### The strain normal to the plane of ScAlN2 (P4/mmm) as a function of biaxial strain in the (001) plane, and where it hits the target

At which biaxial strain in the (001) plane does the strain normal to the plane of ScAlN2 (P4/mmm) reach -0.714 %, within 0.100 %? We answer this with WC calculations in Quantum ESPRESSO 7.5. Only the settings -2, -1, +1 and +2 % are available, so the search is limited to these values.

The search opens with a run at -2 %, which gives 1.397 %.

Our value is too high, and a crystal that is stretched in a plane usually gets thinner across it. The search therefore moves to +1 %, where we get -0.651 %. The result matches the target within the tolerance, so we stop here.